This part looks for a crystal among 8 films that contain aluminium whose electron affinity is 4.05 eV, with a tolerance of 0.07 eV. Candidates are calculated one after the other with PBEsol, using VASP 6.6.1.

From previous calculations, the band gap is known for all of the candidates. These values are collected in the table.

```
candidate           crystal structure    film  band gap (eV)
AlGa2As2N(100)                   Imm2   3.7 Å          0.374
AlN(10-10)                   P6_3/mmc  14.3 Å          1.879
AlGaIn3As5(010)                    Cm   6.3 Å          0.332
Al2GaInN4(100)                    I-4  11.4 Å          0.345
Li3Al2GaO6(010)                  C2/m  12.8 Å          3.461
Al2GaP3(100)                     Imm2   7.7 Å          1.238
Al3Ga2Sb4As(11-20)                R3m   4.3 Å          1.305
AlGa2SbP2(11-20)                 P3m1   4.0 Å          1.671
```

Earlier results for films that contain aluminium show that those with a larger band gap mostly have a lower value of the electron affinity. This was used to guide the choice of candidates.

Starting with Li3Al2GaO6(010), the electron affinity comes out as 2.56 eV.

The value is too low. The next choice is therefore Al3Ga2Sb4As(11-20), which has a smaller band gap of 1.305 eV, and its result is 3.80 eV.

A straight line through the two latest results points to a band gap near 0.870 eV. The remaining candidate closest to this is Al2GaP3(100) (1.238 eV). The calculation yields 4.40 eV.

Taking the results so far together with the rule that guided the search, the crystal we were looking for should have a band gap between 1.238 eV and 1.305 eV. None of the remaining candidates falls in that range, so the search ends here without a match. The closest result was that of Al3Ga2Sb4As(11-20), at 3.80 eV.